Using optB88-vdW in CP2K, we will search for the pressure at which the band gap of BaClF (P4/nmm) comes to 5.32 eV, allowing a deviation of 0.01 eV. These calculations start from structures that had already been relaxed with PBEsol. Keep in mind that runs can only be done at the following settings: 0, 1.5, 3 and 6 GPa.

At 0 GPa, the first run comes out at 5.39 eV. Because we started at an extreme setting and the result was too high, there is only one direction left to go. Next comes 1.5 GPa, which gives 5.34 eV. The direction was right, yet the step was too small. Going on to 3 GPa gives 5.29 eV. Since 1.5 GPa and 3 GPa are neighbouring settings and their results lie on opposite sides of 5.32 eV, there is nothing in between to try, and neither result is within the tolerance. The best we can report is 1.5 GPa, with 5.34 eV. Linear interpolation between the two gives about 2.1 GPa as the point where the target would be reached.